This section determines the biaxial strain in the (100) plane that brings the strain normal to the plane of Ti3NbO8 (C2/m) to -1.6 %, to within 0.3 %, using r2SCAN as implemented in VASP. Calculations are available only at the settings -2.4, -1.2, +1.2 and +2.4 %.

At -1.2 %, the first calculation yields 1.5 %. The value so far is too high. Since a crystal that is stretched in a plane usually gets thinner across it, the next run used +1.2 %, which gave -1.5 %. This is close enough to the target of -1.6 %, and the search stops.